I tried to determine the pressure at which GeSb2Se4 (I-4m2) reaches a lattice parameter a of 5.678 Å, allowing a deviation of 0.002 Å. All runs were done with r2SCAN in VASP. My calculations are limited to the settings 0, 0.5, 1 and 1.5 GPa.

My first run, at 0 GPa, gave 5.694 Å. Because pressure usually shortens the lattice parameters, and my value was too high, I tried 1 GPa next and obtained 5.665 Å.

From a linear estimate based on the last two runs, the target should be at about 0.55 GPa. I ran the closest available setting, 0.5 GPa, and got 5.679 Å. The result is within the tolerance, which ended the search after three runs.